To pin down the strain along [001] under uniaxial stress at which ZrSiO4 (I4_1/amd) had a maximum zone-centre phonon frequency without LO shift of 1034 cm⁻¹, within 1 cm⁻¹, a series of HSE06 runs was made in the unnamed code. Only a fixed set of settings was available for the simulations: -2.25, -1.5, -0.75 and 0 %.

Starting at 0 %, the calculation returned 1019 cm⁻¹. Since the first run, at one end of the settings, had landed too low, the remaining candidates all lay on one side of it. The calculation at -0.75 % followed and returned 1027 cm⁻¹.

The last two runs, joined by a straight line, pointed to roughly -1.41 %. At -1.5 %, the closest setting on offer, the result was 1034 cm⁻¹. This matched 1034 cm⁻¹ closely enough, and the search was complete.